The biaxial strain in the (001) plane at which the minimum direct gap of MgCu2SiS4 (I-42m) equals 2.23 eV within 0.01 eV is sought. Calculations are carried out with mBEEF in VASP 6.6.1. Runs are possible at the following settings only: 0, +0.75, +1.5 and +2.25 %.

At +1.5 %, a value of 2.27 eV is obtained in the first run. The result is too high, and one run does not show which way the setting should be changed. A second run is therefore made at +2.25 %, giving 2.23 eV. This is within the tolerance around the target of 2.23 eV, and the search is ended after two runs.